# Search of crystals of space group P3m1 for a specified value of elastic constant C13

This section describes a search among 12 crystals of space group P3m1 for one whose elastic constant C13 equals 106.74 GPa, within 7.00 GPa. Each candidate is calculated individually with PET-OMAD-S in UPET 0.3.1.

The following table gives the mean nearest-neighbour distance of each candidate, taken from previous calculations.

```
candidate    mean nearest-neighbour distance (Å)
Be3Cd3Se2S4                                 2.26
BeCd3TeSe3                                  2.50
Zr3Hf2NbN6                                  2.23
CdAu3Pb                                     2.81
Ga5InAs6                                    2.47
GaB2SbN2                                    1.68
Mg3ZnHg2S6                                  2.43
HfTaVN3                                     2.14
In2BSb2P                                    2.42
TaNbWC3                                     2.20
AlIn5As3P3                                  2.54
InCuAu2                                     2.71
```

Among crystals of space group P3m1, a larger mean nearest-neighbour distance has mostly been found together with a lower elastic constant C13 in earlier results, and the search is directed accordingly. The first candidate is CdAu3Pb, whose elastic constant C13 comes out as 68.09 GPa. Since the result falls short of the target, the next candidate should have a smaller mean nearest-neighbour distance. InCuAu2, at 2.71 Å, is selected and yields 111.41 GPa. This crystal is therefore the one sought, and the search ends after two runs.